This search determines the share of Ga replaced by Al that gives Ga4Sb3P (P-43m) a density of 3.806 g/cm³ within 0.060 g/cm³. Each run is a PET-OMat-S calculation in UPET 0.3.1. No runs can be made at settings other than 0, 25, 50, 75 and 100 %.

The search begins at 25 %, which gives 4.757 g/cm³.

Since the result is too high and the direction of change is unknown from one point, a run at 0 % is added. It yields 5.082 g/cm³.

Fitting a straight line to the last two results puts the target near 98 %. The run is made at 100 %, the nearest available setting, giving 3.791 g/cm³.

With 3.791 g/cm³ at 100 %, the target is reached. In total, three runs were needed.